This part looks for the strain along [001] under uniaxial stress that gives TiWO5 (Amm2) a density of 5.73 g/cm³, within 0.01 g/cm³. All runs use r2SCAN in the unnamed code. Calculations are only available at the following settings: 0, +1.5, +3 and +4.5 %.

At +3 %, the first run gives 5.64 g/cm³. The value so far is too low. Since stretching a crystal usually lowers its density, the next setting to try is 0 %, which gave 5.73 g/cm³. This meets the target of 5.73 g/cm³ within the tolerance, so no further runs are needed.